For W2TeS3 (Imm2), we look for the strain along [100] under uniaxial stress at which the band gap equals 0.29 eV within a tolerance of 0.01 eV. The answer is found by running rev-vdW-DF2 calculations in CP2K at several settings. Because runs are possible only at -0.5, 0, +0.5 and +1 %, any setting outside this list lies beyond what the data set can address.

Starting at -0.5 %, the value obtained is 0.19 eV. The search began at one end of the settings, where the result turned out too low. Only one direction was left open after that, and the following run, at +0.5 %, gave 0.26 eV. Drawing a straight line through the two most recent results puts the target at about +0.93 %. The closest setting that can be used is +1 %, which gives 0.29 eV. This meets the target of 0.29 eV within the tolerance, and the search stopped after three runs in total.